At what thickness of a hydrogen-capped film with (11-20) faces does the minimum direct gap of Si3Sn (P3m1) reach 1.92 eV, within 0.06 eV? To be settled by PBE calculations in GPAW. Possible settings for the runs: 6.1, 8.1, 10.1 and 12.2 Å only.

Starting at 6.1 Å gives 2.39 eV.

An end setting was used first and its value is too high. Only one side is left to search, and 8.1 Å comes next, with 1.89 eV.

This is close enough to 1.92 eV, so the search ends here, after two runs.